The objective was a maximum atomic spin moment of 4.16 μB, within 0.20 μB, from one of 15 crystals that contain antimony. Candidates were calculated one after another in VASP with PBE+U. From earlier calculations, the volume per atom was available for every candidate:

\begin{tabular}{lrr}
\hline
candidate & structure & volume per atom (Å³) \\
\hline
Cs4CrSbO5 & Cm & 29.22 \\
Sr2FeSb2O8 & C2/m & 18.02 \\
Ni2SbO5 & I4\_1/amd & 13.28 \\
EuFe4Sb12 & Im-3 & 22.97 \\
Cr4Sb2O11 & C2/m & 11.77 \\
GdAuSbAs & P4/nmm & 22.99 \\
Mn2BiSb2O7 & Cmc2\_1 & 13.84 \\
Fe2Sb3O7 & Cmc2\_1 & 14.21 \\
Gd4GeSb7 & P1 & 27.70 \\
Ba5Fe2SbO10 & I4/mmm & 16.79 \\
Eu6Zn23Sb & Fm-3m & 20.08 \\
EuAgSbS3 & P2\_1/c & 25.43 \\
Ti2V2Sb2O11 & C2/m & 12.26 \\
Gd2Mn3Sb4S12 & Cm & 21.95 \\
CrSbF7 & P2\_1/m & 13.96 \\
\hline
\end{tabular}

Among crystals that contain antimony, earlier data showed volume per atom and maximum atomic spin moment mostly rising together: a larger volume per atom usually meant a larger maximum atomic spin moment. Candidates were picked accordingly. The search started with EuFe4Sb12, which gave 6.76 μB. With the result too high, the search moved to a smaller volume per atom: Ba5Fe2SbO10 (16.79 Å³), which gave 4.13 μB. The requirement was met, and no further crystals were examined.